## Finding the biaxial strain in the (10-10) plane that gives SiO2 (P6_222) the maximum zone-centre phonon frequency without LO shift I want

The aim is to locate the biaxial strain in the (10-10) plane for which the maximum zone-centre phonon frequency without LO shift of SiO2 (P6_222) comes to 575 cm⁻¹ within 6 cm⁻¹, using Vashishta in LAMMPS. The calculations can only be done at -3, -1.5, 0, +1.5 and +3 %, not at values in between.

At 0 %, the first result is 592 cm⁻¹. The value is above the target. With only one run there is no way to know which direction helps, so a second calculation at +3 % follows and yields 560 cm⁻¹. A straight line through the last two runs reaches the target at about +1.6 %. The nearest available setting is +1.5 %, which gives 576 cm⁻¹. That meets the target within the tolerance, so we can stop here.